### A search among crystals of three elements for a given bulk modulus

Goal: find, among 12 crystals of three elements, a crystal whose bulk modulus is within 8.00 GPa of 237.72 GPa. The bulk modulus of each candidate is calculated separately with PET-OMAD-S in UPET.

For each candidate, the volume per atom is known from earlier calculations:

| candidate | structure | volume per atom (Å³) |
|---|---|---|
| TaVN2 | P3m1 | 11.504 |
| Zr2TiNb3 | P-6m2 | 18.725 |
| Li4BrCl3 | Cmmm | 17.183 |
| Ca4Se3O | Pm-3m | 22.835 |
| NaSnP | P6_3mc | 24.997 |
| Al3InP4 | R3m | 21.618 |
| NbRhPb | half-Heusler | 19.987 |
| Zr2Nb3N5 | R-3m | 10.974 |
| RbKH2 | P4/mmm | 24.166 |
| GaIn3P4 | P-43m | 24.019 |
| Cu3Ag2Pt | Cm | 13.855 |
| BaLaSi4 | P6/mmm | 22.599 |

The search draws on a trend seen earlier for crystals of three elements: a larger volume per atom mostly comes with a lower bulk modulus.

1. The first candidate is GaIn3P4, with a bulk modulus of 67.12 GPa.
2. Below target, so the search moves to Cu3Ag2Pt, with a smaller volume per atom (13.855 Å³), and obtains 154.89 GPa.
3. Since the value is below the target, the next candidate has a smaller volume per atom: Zr2Nb3N5 at 10.974 Å³, giving 262.96 GPa.
4. Joining the last two results by a straight line gives a volume per atom of roughly 11.647 Å³. Among those left, TaVN2 is nearest at 11.504 Å³. It yields 240.78 GPa.

The search therefore ends: this is the crystal sought.